Finding a crystal with a wanted minimum optical phonon frequency among crystals of four elements

Which of 14 crystals of four elements has a minimum optical phonon frequency of 21.9 cm⁻¹, within 5.0 cm⁻¹? We compute the minimum optical phonon frequency one candidate at a time with PBEsol in VASP 6.6.1.

The table lists the bulk modulus of each candidate, taken from earlier calculations.

```
candidate             bulk modulus (GPa)
TiSi2SnO8 (Immm)                  247.99
BaLaAlO4 (I4mm)                   147.35
Ti2TaC2N (P-3m1)                  299.14
AlB4As2P3 (R3m)                   127.89
Al2InAs2P (Cm)                     70.79
Ti2Pt2SiGe (R3m)                  174.15
CaScSiH (P-6m2)                    59.31
KNaHgTe2 (P-4m2)                   23.87
ZrTi2CN2 (I4/mmm)                 265.56
ZnSiSbP (I2_12_12_1)               70.35
MgZnAl4Se8 (F-43m)                 70.80
Mg3HgSe2S2 (P3m1)                  52.95
MgZnAl4Te8 (F-43m)                 52.18
Sr2AgAuO4 (C2/m)                   91.98
```

Among crystals of four elements, a higher bulk modulus has mostly gone with a higher minimum optical phonon frequency in earlier results. The choice follows this. The search begins with ZnSiSbP, at 70.5 cm⁻¹. Above the target, hence KNaHgTe2 next, whose bulk modulus of 23.87 GPa is lower. Result: 13.6 cm⁻¹. From a straight line through the last two points, the bulk modulus should be near 30.65 GPa. We choose MgZnAl4Te8, with 52.18 GPa, and obtain 53.1 cm⁻¹. No untried candidate has a bulk modulus between 23.87 GPa and 52.18 GPa, the range indicated by the results and the search rule. The search therefore ends after three runs without a match, with KNaHgTe2 closest at 13.6 cm⁻¹.